We searched 10 aluminium vacancies in crystals that contain antimony for one with a defect formation energy of 2.4 eV, within 0.1 eV, computing the defect formation energy of each candidate in turn with r2SCAN in VASP.

The table below lists the outward shift of the neighbours of each candidate, as known from earlier calculations.

| candidate | crystal structure | defect | mean outward shift of neighbours (Å) |
|---|---|---|---|
| AlGa2Sb2P | P3m1 | Al vacancy, cell of 23 atoms | −0.3 |
| Al4SbP3 | Cm | Al vacancy (site 4 of 4), cell of 31 atoms | 0.0 |
| AlB3Sb2P2 | Cmm2 | Al vacancy, cell of 31 atoms | −0.2 |
| AlIn2SbP2 | P-3m1 | Al vacancy, cell of 23 atoms | 0.1 |
| InAlSb2 | P-4m2 | Al vacancy, cell of 31 atoms | −0.3 |
| AlGaInSb3 | P3m1 | Al vacancy, cell of 23 atoms | −0.5 |
| Al3SbAs2 | P3m1 | Al vacancy (site 3 of 6), cell of 35 atoms | 0.0 |
| Al7Sb6As | R3m | Al vacancy (site 3 of 7), cell of 41 atoms | −0.2 |
| Al6Sb3AsP2 | Pmm2 | Al vacancy (site 1 of 6), cell of 23 atoms | 0.1 |
| Al3GaSbN3 | – | Al vacancy (site 3 of 3), sheet, cell of 31 atoms | 0.2 |

In earlier results for aluminium vacancies in crystals that contain antimony, the defect formation energy was mostly higher where the outward shift of the neighbours was larger. The search uses this as a guide. A first calculation for the Al vacancy in InAlSb2 yields a defect formation energy of 3.0 eV. Too high, so a smaller outward shift of the neighbours was needed next. The Al vacancy in AlGaInSb3, with an outward shift of the neighbours of −0.5 Å, yields 2.4 eV. The result falls within the tolerance, so this is the crystal the search was looking for.